Which of 9 films that contain potassium has an ionisation energy of 3.46 eV, within 0.20 eV? The candidates are calculated one by one with HSE06 in VASP 6.6.1. The crystal structures used here had previously been relaxed with r2SCAN. The band gap of each candidate is known from earlier calculations and is listed below.

<table>
<tr><th>candidate</th><th>crystal structure</th><th>film</th><th>band gap (eV)</th></tr>
<tr><td>KSn2AsBr2(11-20)</td><td>P-6m2</td><td>8.3 Å</td><td>1.0</td></tr>
<tr><td>Cs3K2AgSb2(11-20)</td><td>R-3m</td><td>9.3 Å</td><td>0.6</td></tr>
<tr><td>KBrO3(11-20)</td><td>R3m</td><td>11.8 Å</td><td>5.6</td></tr>
<tr><td>KTcO4(001)</td><td>I4_1/a</td><td>12.6 Å</td><td>4.8</td></tr>
<tr><td>KMgNiIO6(11-20)</td><td>P312</td><td>10.4 Å</td><td>1.9</td></tr>
<tr><td>K2O(110)</td><td>antifluorite</td><td>4.5 Å</td><td>1.7</td></tr>
<tr><td>KSnAs(10-10)</td><td>P6_3mc</td><td>7.1 Å</td><td>0.8</td></tr>
<tr><td>KCdSb(100)</td><td>P4/nmm</td><td>19.2 Å</td><td>0.9</td></tr>
<tr><td>KBiS2(11-20)</td><td>R-3m</td><td>10.4 Å</td><td>1.8</td></tr>
</table>

For films that contain potassium, earlier results indicate that the ionisation energy is mostly higher where the band gap is larger. The choice of the next candidate follows this.

A first calculation for KSn2AsBr2(11-20) yields 4.42 eV.

With the value too high, Cs3K2AgSb2(11-20) is chosen next for its smaller band gap of 0.6 eV. Its result is 2.68 eV.

A straight line through the last two results puts the target at a band gap of about 0.8 eV. Of those left, KSnAs(10-10) comes nearest (0.8 eV), and it gives 3.39 eV.

Having reached the target after three runs, the search ends with this crystal.